# Selection of crystals of space group Fm-3m by elastic constant C44

The search looked for an elastic constant C44 of 27 GPa, within 4 GPa, among 16 crystals of space group Fm-3m. Each candidate was calculated in turn in UPET at the PET-OMAD-S level. Earlier calculations had given the mean nearest-neighbour distance for each candidate, listed in the table below.

```
candidate	mean nearest-neighbour distance (Å)
LiW2O6	2.00
Sr6BiAsN2	2.77
Cs2InAgCl6	2.77
Rb2InAgBr6	2.92
AuPt7	2.78
Ba2YBiO6	2.29
WMoO6	1.90
Ba2ZrTiO6	2.17
Ba2TiSnO6	2.16
CuW2O6	2.00
Ba2HfTiO6	2.17
MgAg6Cl8	2.62
Ag3Au	2.79
Sr2CuWS6	2.53
K2TaVO6	2.07
Li3Pb	2.86
```

The search was guided by a trend seen earlier for crystals of space group Fm-3m: where the mean nearest-neighbour distance was larger, the elastic constant C44 was mostly lower. The search began with Rb2InAgBr6, which gave 8 GPa. Too low. The search moved to a smaller mean nearest-neighbour distance and chose Sr6BiAsN2, at 2.77 Å, which gave 39 GPa. A straight line through the last two results put the target at a mean nearest-neighbour distance of about 2.83 Å. Of the remaining candidates, Li3Pb came nearest, at 2.86 Å, and it gave 29 GPa. As this crystal met the target of 27 GPa, it was taken as the result of the search.